# Target minimum direct gap within crystals of four elements

The question is which of 11 crystals of four elements reaches a minimum direct gap of 2.25 eV, within 0.08 eV. Candidates are calculated one after another using PBEsol in PySCF 2.15.1. These calculations use structures previously relaxed with PBE. The mean atomic mass is already known for every candidate and is listed below.

```
candidate,mean atomic mass (u)
CsGeI2Br (Pmmm),107.8
Ba2ZrTiO6 (P4mm),51.0
ZrHfSi2O8 (Cmm2),37.8
CaZr2PbO6 (P4/mmm),52.6
Sr2ZrTiO6 (P4/mmm),41.0
AlGaBN3 (P3m1),24.9
CdPb5Se2S4 (C2/m),119.5
ScAlGaN3 (P3m1),30.6
Al4SbAsP2 (Amm2),45.8
Cd2PbSeS2 (P3m1),95.9
HfTiPb2O6 (P4/mmm),73.7
```

For crystals of four elements, earlier calculations found a smaller minimum direct gap mostly where the mean atomic mass is higher. The next candidate is picked on that basis. A first calculation for ZrHfSi2O8 gives 2.76 eV. That is too high, so the next candidate should have a higher mean atomic mass: CaZr2PbO6, with 52.6 u, which gives 2.88 eV. For CaZr2PbO6 the value moved away from the target, against the rule of thumb. The mean atomic mass alone does not decide, and the search continues. Since the value is too high, HfTiPb2O6 is tried next for its higher mean atomic mass of 73.7 u. It gives 2.20 eV. This is the crystal sought, and the search ends.